We search 10 crystals of four elements for an effective hole mass of 0.25 mₑ within 0.05 mₑ, computing one candidate at a time with r2SCAN in the unnamed plane-wave code. The crystal structures were relaxed with r2SCAN+D3(BJ) before these calculations. The table below lists the minimum direct gap of each candidate, taken from earlier calculations.

```
candidate	minimum direct gap (eV)
Al2GaB3N6 (P-6m2)	2.05
BiSbTe2S (R3m)	0.36
NaZr2HO5 (Cm)	3.75
TiSnSe2S2 (P3m1)	0.50
HfSnSe2S2 (P3m1)	1.64
In8TeSe6S (Cm)	0.83
ZrHf2Te2S4 (C2/m)	1.07
GeSnSe2S2 (P3m1)	0.95
GeSn2Se5S (Cm)	0.79
H4C9N2O (C2/m)	1.77
```

For crystals of four elements, previous calculations show that minimum direct gap and effective hole mass mostly rise together. A larger minimum direct gap thus points to a larger effective hole mass, and we choose accordingly. You start with HfSnSe2S2, which gives 0.35 mₑ. To bring the value down, you take ZrHf2Te2S4, with a smaller minimum direct gap (1.07 eV), and obtain 0.32 mₑ. That is too high, so the next candidate has a smaller minimum direct gap: GeSnSe2S2, with 0.95 eV. It gives 0.48 mₑ. The rule of thumb fails for GeSnSe2S2, whose result lies further from the target. Other factors besides the minimum direct gap matter, and the search continues. To bring the value down, you take TiSnSe2S2, with a smaller minimum direct gap (0.50 eV), and obtain 0.20 mₑ. The value is close enough to 0.25 mₑ, so this crystal is the answer.